We search 10 crystals of space group P3m1 for one with an elastic constant C33 of 126.84 GPa, allowing 20.00 GPa either way. Each candidate is calculated on its own, with PET-OMat-S in UPET.

Before we start, it helps to look at the volume per atom of each candidate. These values come from earlier calculations:

| candidate | volume per atom (Å³) |
|---|---|
| CuBiTe2 | 33.453 |
| NiRhRu2 | 13.239 |
| Zn3HgTe3S | 28.877 |
| Ti2CrMo5N8 | 9.765 |
| Zn4TeS3 | 22.394 |
| CoCu2Ru | 12.300 |
| AlGaBi2 | 33.817 |
| Cu2NCl | 14.850 |
| Hf5Ti3C4 | 14.950 |
| BaSrZnAs2 | 30.160 |

To choose well, we use what earlier results show for crystals of space group P3m1, namely that a larger volume per atom mostly comes with a lower elastic constant C33.

We start with BaSrZnAs2. Its elastic constant C33 comes out as 43.82 GPa.

Since the result is too low, the next candidate should have a smaller volume per atom. We take Zn3HgTe3S (28.877 Å³) and get 85.57 GPa.

We are below the target, which points to a smaller volume per atom. The next candidate is Zn4TeS3, with a volume per atom of 22.394 Å³, and it gives 116.73 GPa.

This crystal meets the target of 126.84 GPa, so no more candidates need to be checked. In total the search took three runs.